Sought: the biaxial strain in the (001) plane that gives SiGeO4 (Cmmm) a static permittivity of 11.6, within 0.1. All runs were made with PBEsol in VASP. No settings other than -1, 0, +1 and +2 % were considered in the calculations.

At 0 %, the first run yields 12.2. The value is too high. Since one run does not show which way to go, a second run is made at -1 %. It gives 11.7. The deviation from the target is within the tolerance. The search was therefore closed.